We look among 14 crystals of space group Pc for one with a minimum direct gap of 4.4 eV, within 0.2 eV. The minimum direct gap is calculated with r2SCAN in VASP, one candidate after another. These calculations start from structures relaxed with PBEsol, not with the method used for the properties themselves. As a guide, the following table lists the known mean atomic mass of each candidate.

```
candidate    mean atomic mass (u)
MgZnO2                       30.4
Al3InO6                      29.2
Sc3InO6                      34.6
Na2BeSiO4                    18.4
SnSiO4                       35.1
Zn2SiGeN4                    35.9
AlGaCu2O4                    36.0
ZrTiO4                       33.8
BaHg2Si2S7                   68.3
ZnPdP4                       49.3
BaHg2Si2Se7                  95.6
BaHg2Si2Te7                 124.0
TiSnS4                       49.1
ZrHfSe4                      97.6
```

The search is guided by a trend seen in earlier results for crystals of space group Pc, namely that those with a higher mean atomic mass mostly have a smaller minimum direct gap.

Starting with ZnPdP4, we obtain a minimum direct gap of 1.0 eV. To raise the value, the next candidate is Na2BeSiO4, with a lower mean atomic mass, namely 18.4 u. Its result is 5.4 eV. From a straight line through the two latest results, the target should be near a mean atomic mass of 25.4 u. The nearest candidate left is Al3InO6, at 29.2 u, with a result of 4.4 eV. With this value inside the tolerance, the search is complete after three runs, and this crystal is the one sought.